## Searching crystals of four elements for a target formation energy

Among 11 crystals of four elements, I want one whose formation energy is −0.596 eV/atom, within 0.100 eV/atom. I run r2SCAN in the unnamed code, one candidate after another. The mean nearest-neighbour distance of every candidate is already known from earlier calculations. I list them here.

```
candidate           mean nearest-neighbour distance (Å)
AlGa2In2As5 (R3m)                                  2.49
CaCuAuSn2 (P1)                                     2.74
Si3Ge3Sn2C2 (R3m)                                  2.21
CoCuAuSn (Pmmm)                                    2.67
InTlTeS4 (I-4)                                     2.54
SrPtS2O (Cmcm)                                     2.39
Sc2GaInO6 (P-6m2)                                  2.03
InNiAu2Sn2 (Immm)                                  2.76
ZrHfCN (R3m)                                       2.30
LuAl2InO6 (P4/mmm)                                 1.98
Ba2GaOsO6 (Fm-3m)                                  2.16
```

For crystals of four elements, I know from earlier results that the formation energy is mostly higher when the mean nearest-neighbour distance is larger. I pick candidates accordingly.

I begin with Sc2GaInO6 and get a formation energy of −2.811 eV/atom. Too low a result was obtained, and the next candidate, CoCuAuSn, was picked for its larger mean nearest-neighbour distance of 2.67 Å. Its result is 0.171 eV/atom. A linear estimate gives a mean nearest-neighbour distance of about 2.51 Å. Among the remaining candidates, AlGa2In2As5 is closest with 2.49 Å. It gives −0.435 eV/atom. The last two results, joined by a straight line, point to a mean nearest-neighbour distance of about 2.44 Å. I pick SrPtS2O, at 2.39 Å, and get −1.183 eV/atom. The search did not find the crystal. I expect its mean nearest-neighbour distance to be between 2.39 Å and 2.49 Å, given the results so far and the rule that guided the search. No untried candidate lies in that window. The nearest was AlGa2In2As5, at −0.435 eV/atom.